Controlling the work function of VO2 (P4_2/mnm) through the thickness of a film with (100) faces

The question addressed here was at which thickness of a film with (100) faces the work function of VO2 (P4_2/mnm) would equal 5.943 eV to within 0.009 eV. It was answered with LDA calculations in SIESTA 5.4.2. Before the properties were calculated, each structure had been relaxed at the PBE level. The grid of settings comprised 4.6, 6.9, 9.2 and 11.5 Å only.

At 6.9 Å, the initial calculation yielded 5.907 eV.

As the first result lay below the target and its dependence on the setting was not yet known, the next run was made at 4.6 Å. This gave 5.643 eV.

As the last step had increased the distance to the target, the next run was made at 11.5 Å instead, with the result 5.960 eV.

The target lay between the results at 6.9 Å and 11.5 Å, so the next run was made at 9.2 Å, between them. It gave 5.938 eV.

With this result inside the tolerance, the search ended.